## Search among crystals of space group Pmn2_1 for a given mean nearest-neighbour distance

11 crystals of space group Pmn2_1. Looking for a mean nearest-neighbour distance of 1.99 Å (within 0.02 Å). One calculation per candidate, MACE-MPA-0 in MACE 0.3.16.

Candidates and their mean atomic mass, known in advance:

| candidate | mean atomic mass (u) |
|---|---|
| TaNbO5 | 50.55 |
| TaNbO4 | 56.31 |
| HfCo2MoSi2 | 74.75 |
| HfTiSi2 | 70.63 |
| YSc3O6 | 31.98 |
| MnCo2WP2 | 69.77 |
| Si2SnC | 46.72 |
| VMnP2 | 41.96 |
| Nb2AsP | 72.93 |
| SiGe2 | 57.78 |
| TiTaCo2Si2 | 67.14 |

Among crystals of space group Pmn2_1, earlier results link a higher mean atomic mass to a larger mean nearest-neighbour distance in most cases. The choice follows this.

First candidate: MnCo2WP2. Mean nearest-neighbour distance: 2.26 Å.

The value is too high. With a lower mean atomic mass of 50.55 u, TaNbO5 is next and gives 1.90 Å.

From the last two results, a straight line points to a mean atomic mass of about 55.36 u. Ran TaNbO4 (56.31 u): 1.99 Å.

This is the crystal we were looking for. The search ends.